**Locating the biaxial strain in the (111) plane at which BP (zinc blende) reaches a target band gap**

BP (zinc blende): the biaxial strain in the (111) plane is sought at which the band gap equals 1.802 eV within 0.030 eV. Runs use G0W0@PBE in VASP. Structures: relaxed with PBEsol prior to these calculations. Runs are available only at -4.5, -3, -1.5 and 0 %.

Run 1 at −3 % yields 1.588 eV. Too low. With one run the direction is unknown, so a second run is made at 0 %: 1.924 eV. A straight line through the last two runs reaches the target at about −1.1 %. The nearest available setting, −1.5 %, gives 1.793 eV. The run at −1.5 % meets the target of 1.802 eV with 1.793 eV, after three runs.